For Bi (R-3m) I look for the strain along [11-20] under uniaxial stress that brings the transverse strain to 0.6 % within 0.1 %. The runs are r2SCAN calculations done in VASP. The available settings are limited to -1.5, -0.75, +0.75 and +1.5 %. No other settings can be run.

At +0.75 % the result is -0.3 %. So far the result is too low. It is known that a crystal that is stretched in one direction usually shrinks across it. This points me to -1.5 %, and that run gives 0.6 %. This is within the tolerance, so I stop here.